At which pressure does the band gap of K3Sb (Fm-3m) come to 1.58 eV? The tolerance is 0.03 eV. Runs are done with LDA in Elk 10.4.9. The choice is limited to 0, 1, 2, 3 and 4 GPa. Runs at other settings are not possible.

First setting 0 GPa. The value comes out as 0.95 eV. Run one was at an extreme setting. The value was below the target. Only one direction is left to search. 2 GPa was tried next. Result: 1.30 eV. Drawing a straight line through the two latest runs points to about 3.6 GPa. So the next run is at 4 GPa, which gives 1.60 eV. This is close enough. The search is complete after three runs.